We want a crystal with an ionisation energy of 5.478 eV, within 0.040 eV, from a list of 12 films with (11-20) faces that contain phosphorus. Method: PBE, program: GPAW 26.7.0, one candidate per run. The structures used here were relaxed with PBEsol first.

Below is the band gap per candidate, as found in earlier calculations.

| candidate | crystal structure | film | band gap (eV) |
|---|---|---|---|
| Al2GaP3(11-20) | P3m1 | 3.9 Å | 2.1 |
| RbBa2PCl2(11-20) | P-6m2 | 8.9 Å | 0.9 |
| Al2InP3(11-20) | P3m1 | 7.9 Å | 1.4 |
| In3Sb2P(11-20) | P3m1 | 8.9 Å | 1.0 |
| AlInP2(11-20) | P3m1 | 4.0 Å | 2.1 |
| Al2GaInP4(11-20) | P3m1 | 3.9 Å | 2.1 |
| AsP(11-20) | R3m | 5.4 Å | 0.3 |
| Ga3SbAsP(11-20) | P3m1 | 6.1 Å | 0.2 |
| B3PN2(11-20) | P3m1 | 6.9 Å | 0.3 |
| InBP2(11-20) | R3m | 7.3 Å | 0.6 |
| Ga2AsP(11-20) | P3m1 | 3.9 Å | 1.9 |
| In2TlP3(11-20) | P3m1 | 8.4 Å | 1.1 |

In earlier results for films with (11-20) faces that contain phosphorus, those with a larger band gap mostly showed a higher ionisation energy. So we lean on the band gap when choosing. We started with InBP2(11-20). Its ionisation energy comes out at 4.879 eV. Below target. Next is In2TlP3(11-20), with a larger band gap (1.1 eV). Result: 5.070 eV. Too low, so we chose Ga2AsP(11-20), with a larger band gap of 1.9 eV. It gives 5.649 eV. The last result is above the target, so the search moves to a smaller band gap. Al2InP3(11-20), with 1.4 eV, gives 5.503 eV. This one fits 5.478 eV within the tolerance, so the search ends here after four runs.